Matching a wanted formation energy among crystals that contain zinc

We look for a crystal among 14 crystals that contain zinc with a formation energy of -1.5754 eV/atom, to within 0.0600 eV/atom. Each run covers one candidate, with PBE in VASP.

The table lists the mean nearest-neighbour distance of each candidate as obtained in earlier calculations.

```
candidate    structure  mean nearest-neighbour distance (Å)
Zn3CdO4           P3m1                                 2.02
MgZn4CdO6         P3m1                                 2.01
Zn3CdTeSe2S       Cmm2                                 2.48
MgZnCd2S4          I-4                                 2.43
MgZnCdO3        Cmc2_1                                 2.03
Zn2Ga3InO8          Cm                                 1.99
MgZn              Pmmn                                 2.85
Zn3Cd2TeSe4       Imm2                                 2.57
Zn3Ga2O6           R3m                                 1.98
MgZnSnO4          Pmma                                 2.02
GdZnHgPt         F-43m                                 2.99
Zn2Be2SeS3        P3m1                                 2.21
Zn2Hg3Te4Se         Cm                                 2.69
CaZnFe4O8          R3m                                 1.97
```

Earlier results for crystals that contain zinc show that those with a larger mean nearest-neighbour distance mostly have a higher formation energy. This guides the choice.

Starting with MgZnCd2S4, we obtain a formation energy of -0.8673 eV/atom.

Since the value is too high, we pick MgZn4CdO6, whose mean nearest-neighbour distance is smaller at 2.01 Å. The result is -1.5464 eV/atom.

That matches the target of -1.5754 eV/atom, so this crystal is the one sought. The search ends after two runs.